Locating the biaxial strain in the plane normal to [001] at which LiNbO3 (R-3c) reached the desired band gap

The question was at which biaxial strain in the plane normal to [001] the band gap of LiNbO3 (R-3c) would reach 2.97 eV, within 0.01 eV. Calculations with r2SCAN in the unnamed code were used to answer it. Only the settings -3.12, 0, +0.76 and +1.32 % were open to calculation.

The value obtained in the first run, at +0.76 %, was 2.95 eV.

As the result lay below the target and the direction was not yet known, a second run was made at 0 %. This gave 2.97 eV. This result met the target of 2.97 eV within the tolerance, which ended the search after two runs.